**Which of the crystals of space group Pm-3m that contain tellurium meets a target bulk modulus**

The task is to find which of 13 crystals of space group Pm-3m that contain tellurium has a bulk modulus of 54 GPa, to within 1 GPa. Calculations with r2SCAN in VASP give the bulk modulus of one candidate at a time. The following table reports the volume per atom of each candidate as known from earlier calculations.

| candidate | volume per atom (Å³) |
|---|---|
| Sn4TeS3 | 26.63 |
| K3TeF | 29.04 |
| Pb4Te3S | 32.88 |
| Sn4Te3S | 30.53 |
| Al4Te3S | 23.20 |
| Hg3PbTe4 | 30.02 |
| SnPb3Te4 | 34.26 |
| Pb4TeS3 | 28.80 |
| Te | 32.45 |
| Pb4TeSe3 | 30.97 |
| Pb4Te3Se | 33.65 |
| HgPb3Te4 | 33.35 |
| Al4TeS3 | 19.42 |

Earlier results indicate that, within crystals of space group Pm-3m that contain tellurium, the bulk modulus is mostly lower where the volume per atom is larger. This trend guides the selection.

The first candidate is K3TeF, and its bulk modulus is 24 GPa. To raise the result, the next candidate is Al4TeS3, whose volume per atom of 19.42 Å³ is smaller. It gives 71 GPa. A straight line through the last two results puts the target at a volume per atom of about 22.90 Å³. Of the candidates left, Al4Te3S comes nearest with 23.20 Å³, and it gives 62 GPa. The last two results, joined by a straight line, reach the target at a volume per atom of about 26.56 Å³. Next comes Sn4TeS3, the closest left at 26.63 Å³, which gives 56 GPa. From the last two results, a linear estimate places the target at a volume per atom of about 27.77 Å³. We choose Pb4TeS3, whose volume per atom of 28.80 Å³ is nearest, and obtain 54 GPa. The search therefore ends with this crystal, after five runs.